**Finding the biaxial strain in the (010) plane that sets the band gap of HfSnO4 (Cmmm)**

For HfSnO4 (Cmmm), the band gap should be 1.971 eV, within 0.020 eV. Which biaxial strain in the (010) plane gives this? PBEsol calculations in GPAW are used to find out. The choice of setting is limited to -0.8, 0, +0.8 and +1.6 %.

The calculation at 0 % comes first. It gives 2.101 eV. This is too high. One run does not show which way to go. So a second run is made at +1.6 %. It gives 1.821 eV.

The last two runs give a straight line. It reaches the target at about +0.74 %. We run at +0.8 %, the nearest setting, and get 1.963 eV. That is close enough. The search took three runs.